For ScSbTe2Se (single layer), we look for the biaxial strain in its plane at which the film height equals 7.07 Å to within 0.02 Å. Each run uses PET-OMAD-S in UPET. The setting can take the values -2.4, -1.2, 0, +1.2 and +2.4 %, and runs at intermediate settings are not possible.

We start at 0 % and obtain 6.90 Å. Too low, but a single run does not tell us the direction. At -1.2 % the result is 6.99 Å. A linear estimate from the last two runs puts the target near -2.3 %. We run at -2.4 %, the closest available setting, and obtain 7.08 Å. This is within the tolerance, so the search stops here.